Strain along [1-100] under uniaxial stress as a route to a target transverse strain in Li3N (P6_3/mmc)

This search looks for the strain along [1-100] under uniaxial stress at which the transverse strain of Li3N (P6_3/mmc) equals 0.3 %, to within 0.1 %. All runs are done with PBEsol in Quantum ESPRESSO 7.5. The search is limited to the settings -3, -1.5, +1.5 and +3 %, since runs are possible there and nowhere else.

Starting at +3 %, the calculation gives -0.7 %. So far the result is too low. It is known that a crystal that is stretched in one direction usually shrinks across it. This points to -1.5 % as the next setting, which gives 0.3 %. That lies within the tolerance around the target of 0.3 %. The search stops here.